## A screen of silver-doped crystals for a chosen change in volume per atom

Which of 8 silver-doped crystals has a change in volume per atom of 1.049 %, within 0.050 %? The change in volume per atom is calculated for one candidate at a time with r2SCAN in VASP.

As a starting point, the table below gives the distance to the site's neighbours of each candidate, taken from earlier calculations.

```
candidate	crystal structure	defect	mean distance to neighbours (Å)
Cu2ZnSnS4	I-42m	Ag-doped, cell of 32 atoms	2.4867
Pt	fcc	Ag-doped, cell of 27 atoms	2.7898
ScNi2	cubic Laves	Ag-doped, cell of 24 atoms	2.5246
MgCd3O4	Amm2	Ag-doped, cell of 32 atoms	2.2374
V	bcc	Ag-doped, cell of 54 atoms	2.7167
Cu2ZnSnSe4	I-42m	Ag-doped, cell of 32 atoms	2.5966
Pd2Si	antifluorite	Ag-doped, cell of 24 atoms	2.5388
AuPt3	Cmmm	Ag-doped, cell of 32 atoms	2.8096
```

Earlier results for silver-doped crystals show a tendency for the change in volume per atom to be smaller when the distance to the site's neighbours is larger. This is used to guide the selection. Starting with Ag-doped Pt, we obtain a change in volume per atom of 0.294 %. Since the result is too low, the next candidate should have a smaller distance to the site's neighbours. We choose Ag-doped Pd2Si, with 2.5388 Å, and obtain 1.061 %. This value agrees with the target of 1.049 % within the tolerance, so this crystal is the one looked for.